There are 12 films that contain aluminium. We need one with an ionisation energy of 5.54 eV within 0.03 eV. Each candidate is run separately with LDA in GPAW. Earlier runs already give the mean nearest-neighbour distance for all candidates. See the table.

```
candidate,crystal structure,film,mean nearest-neighbour distance (Å)
AlGa4As5(010),Cm,8.0 Å,2.42
Al3As2P(100),I-4m2,3.9 Å,2.33
AlIn2As2P(010),Cm,4.1 Å,2.40
AlP(11-20),wurtzite,3.9 Å,2.28
AlAs(11-20),wurtzite,18.0 Å,2.42
Al2SbAs(11-20),R3m,10.4 Å,2.48
Al2In2As3P(010),Cm,10.2 Å,2.44
Al2GaP3(010),Imm2,17.5 Å,2.34
Al2PN(11-20),P3m1,6.9 Å,1.95
Al2GaAsP2(11-20),P3m1,3.9 Å,2.30
AlN(10-10),wurtzite,5.4 Å,1.79
AlIn3As4(010),Cm,4.2 Å,2.48
```

Guide for the choice: among films that contain aluminium, a larger mean nearest-neighbour distance has mostly come with a lower ionisation energy in earlier results.

Start: Al2GaAsP2(11-20), with an ionisation energy of 5.94 eV. Too high. Next is a crystal with a larger mean nearest-neighbour distance: Al2SbAs(11-20), at 2.48 Å. It gives 5.18 eV. A straight line through the last two results puts the target at a mean nearest-neighbour distance of about 2.39 Å. Of those left, AlIn2As2P(010) comes nearest (2.40 Å). It gives 5.55 eV. This crystal fits the target 5.54 eV. The search ends here, after three runs.